Among 12 crystals that contain chlorine, we look for one with a static permittivity of 18.93 within 0.50, calculating the static permittivity with PBE+D3(BJ) in VASP for one candidate at a time. For each candidate, the band gap is already known from earlier calculations:

| candidate | band gap (eV) |
|---|---|
| Mg2Br3Cl (P2/m) | 4.601 |
| Zr2BrN2Cl (Pmm2) | 1.826 |
| GaSbI3Cl3 (P3) | 1.713 |
| AuCl (P4_2/ncm) | 1.858 |
| BaCl2 (Pnma) | 5.050 |
| BaCl2 (P-62m) | 4.559 |
| Mg2CdCl6 (C2/m) | 4.173 |
| SbAsI3Cl3 (P3) | 2.407 |
| BiCl3 (C2/m) | 3.134 |
| RbCl (rock salt) | 4.988 |
| CaZnCl4 (P2/m) | 3.764 |
| BiSCl (Pnma) | 1.803 |

Earlier results for crystals that contain chlorine show that those with a larger band gap mostly have a lower static permittivity. This guides the choice of candidates. The first candidate is Zr2BrN2Cl, and its static permittivity comes out as 17.19. To bring the result up, we take a crystal with a smaller band gap, namely GaSbI3Cl3 at 1.713 eV. Its result is 18.60. The result matches the target within the tolerance, which identifies this crystal as the one sought.